Tuning the band gap of HfSiSn2O8 (Cmmm) through the biaxial strain in the (001) plane

I wanted to find the biaxial strain in the (001) plane at which HfSiSn2O8 (Cmmm) has a band gap of 1.789 eV (tolerance 0.020 eV), so I ran SIESTA with PBE at several settings. The settings available to me are -1.5, 0, +1.5 and +3 %, and nothing in between.

I began with 0 %, which gave 1.629 eV. Since the value was too low and one run says nothing about the direction, I checked +1.5 % too and found 1.474 eV. From a linear estimate based on the last two results, the target should lie near -1.5 %. I ran the closest available setting, -1.5 %, and got 1.799 eV. Close enough to the target, so I stopped here.